## Setting the minimum direct gap of SrTe (rock salt) by means of biaxial strain in the (001) plane

The task is to find the biaxial strain in the (001) plane at which the minimum direct gap of SrTe (rock salt) reaches 3.372 eV, within 0.008 eV. Calculations with G0W0@PBE in VASP answer this. These calculations start from structures relaxed with PBEsol. Calculations are available only at -1.6, -0.8, 0, +0.8 and +1.6 %.

A first calculation at 0 % yields 3.490 eV.

The value so far is above the target. The direction of change is not yet known. A second run at +0.8 % gives 3.518 eV.

This step went in the wrong direction. A run on the other side, at −0.8 %, gives 3.436 eV.

The straight line through the last two points gives −2.05 %. The nearest possible setting is −1.6 %. There the value is 3.373 eV.

This is within the tolerance. The search ends here.